**Finding the biaxial strain in the (100) plane at which SnO2 (rutile) reaches a chosen mean nearest-neighbour distance**

For SnO2 (rutile), the question is what biaxial strain in the (100) plane gives a mean nearest-neighbour distance of 2.0656 Å, within 0.0005 Å. Runs at different settings were calculated in Quantum ESPRESSO with PBEsol. No settings other than -2.25, -1.5, -0.75 and 0 % can be used in the calculations.

The search starts at -0.75 %, where the result is 2.0641 Å.

At this stage the value is too low. Since stretching a crystal usually moves its atoms apart, the search moved to 0 %, and the calculation there gave 2.0664 Å. Between -0.75 % and 0 % there are no further settings to try, and the target of 2.0656 Å lies between their results without either being within the tolerance. The closest result is 2.0664 Å, obtained with 0 %. A straight line between the two points crosses the target at about -0.26 %.